Dependence of the in-plane stress of CdCu2SnO4 (C2/m) on biaxial strain in the (001) plane

The question is which biaxial strain in the (001) plane gives CdCu2SnO4 (C2/m) an in-plane stress of -3.3 GPa, allowing 0.3 GPa. It is settled by r2SCAN calculations in VASP. Calculations are available only at the following settings: -1.5, -0.75, +0.75 and +1.5 %.

The first run, at +0.75 %, gives 1.7 GPa.

So far the result is too high, and more stretching needs more tensile stress. The search therefore moves to -1.5 %, which gives -3.5 GPa.

That result meets the target of -3.3 GPa within the tolerance, so no further runs are needed.